Using PBE in VASP, I searched for the strain along [010] under uniaxial stress at which Hf3SiO8 (Immm) has a volume per atom of 11.39 Å³, within 0.01 Å³. Settings other than -1.6, -0.8, 0, +0.8 and +1.6 % could not be run, so only those values are covered.

A first run at 0 % yields 11.49 Å³. The value so far is too high. Since stretching a crystal usually gives it more volume, the next setting to try is −0.8 %, which gave 11.42 Å³. Since the change was in the right direction but too small, −1.6 % comes next, with 11.35 Å³. Neither −1.6 % nor −0.8 % gets within tolerance, although 11.39 Å³ lies between their results and no setting sits between them. Best of the two is −0.8 % with 11.42 Å³. Linear interpolation suggests the target corresponds to about −1.14 %.